### Setting the density of Ga2PN (Cm) through the share of Ga replaced by Al

At which share of Ga replaced by Al does the density of Ga2PN (Cm) reach 3.631 g/cm³, within 0.100 g/cm³? Answered by HSE06 calculations in VASP. Settings other than 0, 37.5, 62.5, 87.5 and 100 % cannot be run.

Beginning at 87.5 %: 3.081 g/cm³. The result is too low. To find the direction, a run at 100 % follows: 2.809 g/cm³. By a linear estimate the target lies at about 62 %. Next run at 62.5 %, the nearest setting: 3.625 g/cm³. This is within tolerance, and the search ends after three runs.

All runs above are tabulated here in order of execution.

```
share replaced (%)  density (g/cm³)
87.5                          3.081
100                           2.809
62.5                          3.625
```